### Finding the biaxial strain in the (001) plane that gives WMo (CsCl type) the volume per atom we want

We run SevenNet with SevenNet-0 on WMo (CsCl type) and change the biaxial strain in the (001) plane until the volume per atom lands on 16.17 Å³, within 0.01 Å³. Here the calculations cover -1, 0, +1 and +2 % and no other settings.

At 0 %, our first calculation gives 16.07 Å³. Right now we are too low. Here the physics helps: stretching a crystal usually gives it more volume. That points us to +1 %, which gives 16.16 Å³. So +1 % is our answer, with 16.16 Å³. It takes two runs to get there.